This search looks for the biaxial strain in the (0001) plane at which the volume per atom of Hg2SeS (P3m1) comes to 28.072 Å³, to within 0.060 Å³. PET-OMat-S calculations, run in UPET. Runs are possible only at -3.6, -2.4, -1.2 and 0 %.

Run 1: -3.6 %, result 27.662 Å³.

As stretching a crystal usually gives it more volume, a value that is too low calls for a step toward -1.2 %. That run gives 28.469 Å³.

Drawing a line through the last two results gives about -2.4 %. At -2.4 % the result is 28.064 Å³.

Close enough to the target of 28.072 Å³. Search finished.